### Searching films that contain aluminium for a chosen work function

Which of 12 films that contain aluminium has a work function of 4.20 eV, within 0.04 eV? The work function is calculated with PBEsol in VASP, one candidate at a time.

For each candidate, the mean nearest-neighbour distance is already known from previous calculations. The table lists these values.

```
candidate	crystal structure	film	mean nearest-neighbour distance (Å)
ZnAlPd(110)	half-Heusler	8.3 Å	2.49
LuAl3(0001)	P6_3/mmc	4.6 Å	2.75
La2Al3Au3(0001)	–	9 Å, Au at the surface	2.80
Al3Ni2Si(100)	–	13 Å, Si at the surface	2.47
Al2Ni(10-10)	P-3m1	12.0 Å	2.39
MnAl2Co(110)	P4/mmm	4.0 Å	2.45
Ti2AlMo(110)	Heusler	11.1 Å	2.66
GaAlN2(11-20)	R-3m	7.3 Å	1.98
LuAlNiRe(110)	F-43m	8.9 Å	2.55
Al2Cu(001)	Immm	8.3 Å	2.66
Al3CuRu(110)	I4mm	6.6 Å	2.54
Al4Ag(100)	C2/m	8.2 Å	2.73
```

In films that contain aluminium, as earlier results show, the work function mostly falls as the mean nearest-neighbour distance rises: a larger mean nearest-neighbour distance goes with a smaller work function. This guides the search. For a start, MnAl2Co(110) is taken. Its work function is 4.70 eV. Too high. The search moves to a larger mean nearest-neighbour distance and takes Ti2AlMo(110) (2.66 Å). Its result is 4.46 eV. The value lies above the target, so the next candidate needs a larger mean nearest-neighbour distance. LuAl3(0001), with 2.75 Å, gives 3.61 eV. The value lies below the target, so the next candidate needs a smaller mean nearest-neighbour distance. Al4Ag(100), with 2.73 Å, gives 4.18 eV. That matches the target of 4.20 eV, so this is the crystal sought. The search stops here.